Finding the biaxial strain in the (0001) plane at which ZnNiSn2 (P-3m1) has the desired volume per atom

At what biaxial strain in the (0001) plane does the volume per atom of ZnNiSn2 (P-3m1) reach 18.003 Å³, within 0.030 Å³? This is determined by calculations with PBEsol in VASP. The available settings are limited to -3, -2, -1 and 0 %, and no runs can be made at other values.

At 0 %, the first calculation yields 18.676 Å³.

The value obtained is too high. Physically, stretching a crystal usually gives it more volume. The search accordingly proceeds to -2 %, with a result of 18.202 Å³.

A linear estimate through the two latest runs gives about -2.8 %. The run at the nearest setting, -3 %, yields 17.996 Å³.

This is within the tolerance, and the search ends here.